At what thickness of a film with (11-20) faces does LiAlO2 (R-3m) have an electron affinity of 2.489 eV, within 0.020 eV? PBE runs in Quantum ESPRESSO are used to find out. The available settings are 4.2, 5.7, 7.1 and 8.5 Å, and nothing in between can be run.

Starting at 8.5 Å yields 2.350 eV. Run one took an extreme setting and fell short. Settings on one side are all that is left. Trying 5.7 Å gives 2.486 eV. Close enough to 2.489 eV. The search stops after two runs.